The question here is which of 9 crystals of four elements has a maximum zone-centre phonon frequency without LO shift of 344.39 cm⁻¹, within 10.00 cm⁻¹. We calculate the maximum zone-centre phonon frequency without LO shift one candidate at a time with PET-MAD-S 1.6 in UPET 0.3.1. We start from what earlier calculations tell us about the mean nearest-neighbour distance of each candidate:

```
candidate           mean nearest-neighbour distance (Å)
Mg2Cd4Se3S3 (P3m1)                                2.544
Hf2TiC2N (P3m1)                                   2.232
Sc2AlGaP4 (P4/mmm)                                2.597
Al3GaSb3P (Cm)                                    2.528
VHgPb3P4 (P-43m)                                  2.564
GaAg2BS4 (I-4)                                    2.141
KLi2InF6 (Fm-3m)                                  2.318
Al2GaIn2Sb5 (R3m)                                 2.707
Si2GePb3N8 (Pm)                                   1.877
```

To choose the next candidate, we lean on earlier results for crystals of four elements, which show that those with a larger mean nearest-neighbour distance mostly have a lower maximum zone-centre phonon frequency without LO shift. We start with GaAg2BS4, and its maximum zone-centre phonon frequency without LO shift comes out as 582.76 cm⁻¹. Too high. Al3GaSb3P, whose mean nearest-neighbour distance is 2.528 Å, is larger in mean nearest-neighbour distance and gives 396.44 cm⁻¹. From the last two results, a straight line says we need a mean nearest-neighbour distance of roughly 2.636 Å. Among the remaining crystals, Sc2AlGaP4 is nearest with 2.597 Å. Its result is 339.63 cm⁻¹. That settles it: this is the crystal we were looking for, found after three runs.